We want the pressure at which the lattice parameter a of HfO2 (fluorite) reaches 5.0120 Å, within 0.0030 Å. PBEsol calculations in GPAW answer this. Our data set gives results at 0, 3, 6 and 9 GPa only.

The first run, at 0 GPa, gives 5.0468 Å. Our current result is too high. Because pressure usually shortens the lattice parameters, we choose 3 GPa next. That run gives 5.0287 Å. A straight line through the last two runs reaches the target at about 5.8 GPa. The nearest available setting is 6 GPa. It gives 5.0114 Å. This meets the target of 5.0120 Å. The search ends.